The task: find the strain along [001] under uniaxial stress that gives HfNiSi (half-Heusler) a minimum optical phonon frequency of 241.81 cm⁻¹, within 0.60 cm⁻¹. We calculate with PBEsol in VASP. Only a fixed set of settings is available: 0, +0.75, +1.5 and +2.25 %.

At +0.75 % the calculation gives 242.96 cm⁻¹. The result lies too high. A single run cannot show the trend. We test 0 % and get 245.57 cm⁻¹. This moves away from the target. So the next run uses +1.5 %, in the opposite direction. It yields 240.00 cm⁻¹. The target of 241.81 cm⁻¹ sits between the results of +0.75 % and +1.5 %, two adjacent settings. Neither is close enough. So the search stops here. The nearer one is +0.75 %, which gives 242.96 cm⁻¹. A straight line between them meets the target at about +1.04 %.